For Sc3Al3Ga5BN12 (P31m), the share of Ga replaced by In is to be found at which the formation energy equals −0.8937 eV/atom to within 0.0100 eV/atom. The question is answered by calculations with r2SCAN+D3(BJ)-ATM, using the unnamed code. No settings other than 0, 40, 60, 80 and 100 % were considered in the calculations.

The search is started at 0 %, where −1.1436 eV/atom is obtained. A value that was too low was obtained in the first run, which used one of the two extreme settings. The remaining candidates all lay on one side, and 60 % was taken next. The result was −0.9841 eV/atom.

A linear estimate through the last two results gives about 94 %. The closest available setting, 100 %, is used next and yields −0.8926 eV/atom. The target −0.8937 eV/atom is thereby reached within the tolerance, and no further runs were made.